The question is at which share of S replaced by Se the lattice parameter a of TaCu3S4 (P-43m) reaches 5.44 Å, within 0.01 Å. I answered it with PBEsol calculations in VASP. We can run the calculations at 0, 25, 50, 75 and 100 % and at no other setting.

A first calculation at 100 % returns 5.60 Å.

The first result, taken at the outermost setting, exceeded the target. The search can only move one way from there, so 50 % followed, giving 5.52 Å.

Drawing a straight line through the last two results gives roughly 0 %. The next run is at 0 %, the nearest available setting, and gives 5.44 Å.

That meets the target within the tolerance, and the search ends there.